The task is to find, among 16 films with (11-20) faces, one with an electron affinity of 3.30 eV, within 0.10 eV. Candidates are calculated one by one with PBE in CP2K 2026.2. A relaxation with LDA preceded these calculations. Each candidate has a known band gap from earlier work. The values are these:

| candidate | crystal structure | film | band gap (eV) |
|---|---|---|---|
| MgSnTeS(11-20) | R3m | 10.1 Å | 0.6 |
| LiNbO3(11-20) | R3c | 7.6 Å | 2.7 |
| MgSnSeS(11-20) | R3m | 7.8 Å | 1.3 |
| InAgAsI(11-20) | R3m | 8.6 Å | 1.4 |
| GaInSbAs(11-20) | R3m | 4.3 Å | 1.4 |
| Li5Br2Cl3(11-20) | R-3m | 7.2 Å | 4.8 |
| Ga2In2As3P(11-20) | R3m | 10.2 Å | 0.8 |
| ScZnAlO4(11-20) | R3m | 8.0 Å | 3.2 |
| CaZn2Sb2(11-20) | P-3m1 | 4.4 Å | 1.3 |
| Na2YSbF8(11-20) | – | 8 Å, Sb at the surface | 4.8 |
| Al2Ga3As2P3(11-20) | R3m | 7.8 Å | 1.2 |
| Al2InBSb4(11-20) | R3m | 8.4 Å | 0.6 |
| Cd5Te4S(11-20) | R3m | 6.7 Å | 1.7 |
| LiGaO2(11-20) | R-3m | 8.7 Å | 2.7 |
| GaInSb2(11-20) | P3m1 | 8.8 Å | 1.0 |
| MgGeO3(11-20) | R-3 | 9.8 Å | 2.8 |

In films with (11-20) faces, the electron affinity is mostly smaller where the band gap is larger. Earlier results show this, and we use it to choose.

1. ScZnAlO4(11-20) is calculated first. It gives 2.52 eV.
2. The last result is too low. So a crystal with a smaller band gap is next: Cd5Te4S(11-20), with 1.7 eV. It gives 3.30 eV.

This is the crystal that was sought.